A band gap of 1.358 eV, within 0.200 eV, is sought among 11 crystals of space group R-3. Candidates are calculated one after another with r2SCAN+D3(BJ) in the unnamed code. Earlier calculations provide the mean nearest-neighbour distance of all candidates. They are collected in the table below.

| candidate | mean nearest-neighbour distance (Å) |
|---|---|
| AgBiP2Se6 | 2.3250 |
| MgTiO3 | 1.8959 |
| SiBiTe3 | 2.6061 |
| CdAsSe3 | 2.4121 |
| MgSnO3 | 2.0321 |
| HfZnF6 | 2.0040 |
| SiSbTe3 | 2.5923 |
| GaInS3 | 2.4347 |
| La2MgHfO6 | 2.1256 |
| La2MgSiO6 | 1.9567 |
| NiPt2Se6 | 2.4292 |

The search was guided by earlier results for crystals of space group R-3. In these, the band gap is mostly smaller where the mean nearest-neighbour distance is larger. The search begins with SiSbTe3, which gives 0.742 eV. The result is too low. The next crystal, GaInS3, has a smaller mean nearest-neighbour distance of 2.4347 Å. It yields 1.108 eV. A linear estimate from the last two results gives a mean nearest-neighbour distance of about 2.3270 Å. The closest remaining crystal is AgBiP2Se6, at 2.3250 Å. Its result is 1.675 eV. A straight line through the two latest results points to a mean nearest-neighbour distance near 2.3863 Å. CdAsSe3 has a mean nearest-neighbour distance of 2.4121 Å, the closest among those left. The result is 1.350 eV. This crystal is the one sought. The search needed four runs in total.